# Search over biaxial strain in the (001) plane for a chosen volume per atom of Si4Ge4PbC (Imm2)

Using LDA in CP2K 2026.2, I search for the biaxial strain in the (001) plane that gives Si4Ge4PbC (Imm2) a volume per atom of 20.223 Å³, with a tolerance of 0.030 Å³. Only the following settings can be used for a run: 0, +1, +2 and +3 %.

The run at 0 % comes first and gives 19.635 Å³.

So far the result has been too low. Stretching a crystal usually gives it more volume, which is why I chose +1 % for the next run. The result was 19.837 Å³.

From the last two runs, a linear estimate gives roughly +2.9 %. I use +3 %, as close as the settings allow, and get 20.230 Å³.

The search is complete after three runs, as the result falls within the tolerance.

For reference, here are all the runs from this workflow in the order in which they were carried out.

| strain (%) | volume per atom (Å³) |
|---|---|
| 0 | 19.635 |
| 1 | 19.837 |
| 3 | 20.230 |